Crystals that contain gold with a target elastic constant C12: a computational search

The aim is to find, among 8 crystals that contain gold, a crystal whose elastic constant C12 equals 94.9 GPa to within 3.0 GPa. Candidates are evaluated successively by PET-OMat-S calculations with UPET. Previously calculated values of the formation energy are available for all candidates and are reported in the table that follows.

```
candidate    structure  formation energy (eV/atom)
ZnAu2GeTe4         I-4                     −0.1567
Li4InAuGe2        R-3m                     −0.3214
In4NiAu         P4/mmm                     −0.1920
CoAuSn2          P-3m1                     −0.1444
AgAuI2             R3m                     −0.2109
InAu2PdSn         P3m1                     −0.2187
GaAu3       Cu3Au type                     −0.0666
In2CuAu          P-3m1                     −0.1239
```

Earlier results for crystals that contain gold show that those with a higher formation energy mostly also have a higher elastic constant C12. This tendency guides the choice of candidates.

For the first candidate, ZnAu2GeTe4, the calculation yields 37.7 GPa. The value lies below the target. The next candidate, GaAu3, has a higher formation energy of −0.0666 eV/atom and gives 110.2 GPa. The linear estimate based on the preceding two results gives a formation energy of roughly −0.0856 eV/atom. We therefore calculate In2CuAu (−0.1239 eV/atom), the closest remaining candidate, and obtain 67.2 GPa. We report a negative outcome for this search. The available results, together with the rule used to guide it, place the formation energy of the wanted crystal between −0.1239 eV/atom and −0.0666 eV/atom. No candidate that remains untested falls in this window. Among the crystals evaluated, GaAu3 came closest, with 110.2 GPa.